We wanted to find the biaxial strain in the plane normal to [111] at which the volume per atom of Pd (fcc) came to 14.29 Å³, within 0.02 Å³, and answered this with LDA calculations in the unnamed code. Runs could be carried out only at -2.5, -2.08, -1.67, -1.25, -0.83, -0.42, 0, +0.42, +0.83, +1.25, +2.08 and +2.5 %, so the search was restricted to these settings.

A first run was made at 0 %. It gave 14.17 Å³. At this stage the value was too low. It is known that stretching a crystal usually gives it more volume. The search therefore continued with +0.42 %, and the result was 14.23 Å³. According to a straight line through the two latest points, the target lay near +0.84 %. A run at +0.83 %, as close to this as possible, gave 14.30 Å³. The result was close enough to 14.29 Å³, within the tolerance, and the search stopped here.